# Tuning Li2TaNbO6 (R-3) to a target density by way of the biaxial strain in the (0001) plane

For Li2TaNbO6 (R-3), the biaxial strain in the (0001) plane is varied until the density is 5.597 g/cm³ within 0.010 g/cm³. Each run is a PBE calculation in VASP 6.6.1. The settings open to us are limited to 0, +1.2, +2.4 and +3.6 %.

Starting at 0 %: 5.870 g/cm³.

Stretching a crystal usually lowers its density. With the current value too high, that points to +2.4 %, which gives 5.690 g/cm³.

By a straight line through the last two points, the target lies at about +3.6 %. The run at +3.6 %, the closest setting available, gives 5.601 g/cm³.

Close enough to 5.597 g/cm³, and the search stops here.

All runs above, in order of execution:

| strain (%) | density (g/cm³) |
|---|---|
| 0 | 5.870 |
| 2.4 | 5.690 |
| 3.6 | 5.601 |